Which of 12 crystals that contain indium has a band gap of 0.417 eV, to within 0.100 eV? To answer this, the band gap is calculated candidate by candidate with r2SCAN, using VASP. Before these calculations, the crystal structures had been relaxed with PBEsol.

The following table lists the mean atomic mass of each candidate, which is already known.

\begin{tabular}{lr}
\hline
candidate & mean atomic mass (u) \\
\hline
ScInCu2W4O16 (C2) & 53 \\
InSb (P4/mmm) & 118 \\
InBAsP (R3m) & 58 \\
In2IBr (Amm2) & 109 \\
YSc3InN5 (R3m) & 41 \\
In2TeSe (Ima2) & 109 \\
SrInGe (Pnma) & 92 \\
Ga2InSb3 (P3m1) & 103 \\
Zn2In2O5 (P6\_3/mmc) & 49 \\
Ga3InN4 (P-4m2) & 48 \\
Al6GaInN8 (Pm) & 29 \\
InB3N4 (P-43m) & 25 \\
\hline
\end{tabular}

Since earlier results for crystals that contain indium show a smaller band gap mostly accompanying a higher mean atomic mass, this relation serves as a guide in the search.

As the first candidate we take ScInCu2W4O16. Its band gap comes out at 0.892 eV.

Because the last result is too high, we move to InBAsP, whose mean atomic mass of 58 u is higher. The calculation yields 0.362 eV.

With this value inside the tolerance, the crystal sought has been found, and the search ends after two runs.